The aim of this search is to find which of 11 selenium-doped crystals has a gap between filled and empty levels of 2.430 eV, within 0.090 eV. The gap between filled and empty levels is calculated with PBEsol in the unnamed code for one candidate at a time.

The change in volume per atom of each candidate, known from earlier calculations, is listed in the table below.

| candidate | crystal structure | defect | change in volume (%) |
|---|---|---|---|
| Ti4Bi2O11 | C2/m | Se-doped, cell of 34 atoms | 6.286 |
| Zn2BiSbO6 | R-3 | Se-doped, cell of 30 atoms | 4.851 |
| GaP | zinc blende | Se-doped, cell of 32 atoms | 1.641 |
| FeAsS | P2_1/c | Se-doped, cell of 36 atoms | 0.425 |
| Cs3Rb3IBr2Cl3 | Cmm2 | Se-doped, cell of 36 atoms | -0.141 |
| MnHg2S3 | I-4m2 | Se-doped, cell of 24 atoms | 1.177 |
| LaCuO2 | R-3m | Se-doped, cell of 32 atoms | 3.780 |
| ZnCdHgS3 | Cm | Se-doped, cell of 36 atoms | 0.742 |
| Ba3ZnN2O | P4/mmm | Se-doped, cell of 28 atoms | 4.554 |
| CaSiO3 | cubic perovskite | Se-doped, cell of 40 atoms | 6.288 |
| ZnS | P6_3mc | Se-doped, cell of 48 atoms | 0.641 |

The choice was guided by a trend seen in earlier results for selenium-doped crystals, namely that a larger change in volume per atom mostly comes with a larger gap between filled and empty levels. For Se-doped FeAsS, the first candidate, the gap between filled and empty levels is 0.000 eV. This is too low, so a crystal with a larger change in volume per atom is tried next: Se-doped CaSiO3, whose change in volume per atom is 6.288 %. It gives 2.372 eV. With this result the search is complete: this crystal is the one that was looked for, and it took two runs to find it.